### Adjusting the mean nearest-neighbour distance of BiI3 (R-3) by share of Bi replaced by Sb

We want to find the share of Bi replaced by Sb at which the mean nearest-neighbour distance of BiI3 (R-3) comes to 3.041 Å, to within 0.004 Å, and use PBE+D3(BJ) calculations in GPAW for this purpose. It is worth keeping in mind that the runs are limited to a fixed set of settings, namely 0, 25, 50, 75 and 100 %.

We start at 25 % and obtain 3.066 Å. That is too high, and a single run does not show which way to move, so a second run follows at 0 %. It gives 3.089 Å. From a straight line through the two latest points, the target should lie near 52 %. The closest setting available, 50 %, yields 3.042 Å. The result therefore meets the target of 3.041 Å within the tolerance, and we end the search.